Finding the biaxial strain in the (11-20) plane that gives GaN (wurtzite) a wanted density

Here we search for the biaxial strain in the (11-20) plane that gives GaN (wurtzite) a density of 6.22 g/cm³, within 0.02 g/cm³, using Tersoff in LAMMPS. Keep in mind that runs can be done at -1.5, 0, +1.5 and +3 % and nowhere in between.

The first run, at 0 %, gives 6.11 g/cm³.
So far the result is too low. We know that stretching a crystal usually lowers its density, so we move to -1.5 % and get 6.22 g/cm³.
That is close enough to 6.22 g/cm³, so we stop.